Here we search for the biaxial strain in the (010) plane that gives BaZr2PbO6 (Pmm2) a density of 6.55 g/cm³, with a tolerance of 0.03 g/cm³, by running PBE calculations in VASP 6.6.1. Runs are available at -3, -1.5, 0, +1.5 and +3 % and at no other settings.

We start at 0 % and get 6.84 g/cm³. The value so far is too high. We know that stretching a crystal usually lowers its density, so the next setting to try is +3 %. It gives 6.57 g/cm³. That result is close enough to 6.55 g/cm³, and we can stop.